Which biaxial strain in the (010) plane gives MnFeCo2 (P2/m) the right net spin moment per atom

At which biaxial strain in the (010) plane does MnFeCo2 (P2/m) reach a net spin moment per atom of 2.026 μB, within 0.006 μB? We answer that by running PBEsol calculations in VASP 6.6.1. The runs are limited to -1.2, 0, +1.2 and +2.4 %, with nothing in between.

Starting at −1.2 %, we get 1.976 μB.

Here the first run already used the outermost setting and landed too low. With only one side left to try, we take +1.2 %, and the result is 2.064 μB.

If you draw a straight line through the last two points, it reaches the target near +0.2 %. So we go to 0 %, the closest available, and get 2.026 μB.

That does it: at 0 % we get 2.026 μB, which meets the target of 2.026 μB after three runs.